The aim of this search is the pressure that brings the lattice parameter c of HfWMo2N4 (P3m1) to 11.433 Å within 0.004 Å. All runs use PBEsol in VASP 6.6.1. I can only run calculations at the following settings: 0, 2.5, 5, 7.5 and 10 GPa.

I started at 0 GPa, which gives 11.471 Å. The value so far was too high. Since pressure usually shortens the lattice parameters, I moved to 5 GPa, on the side this points to, and obtained 11.432 Å.

This is within the tolerance, so I stopped the search after two runs. An interpolation between the runs places the setting for exactly 11.433 Å near 4.87 GPa.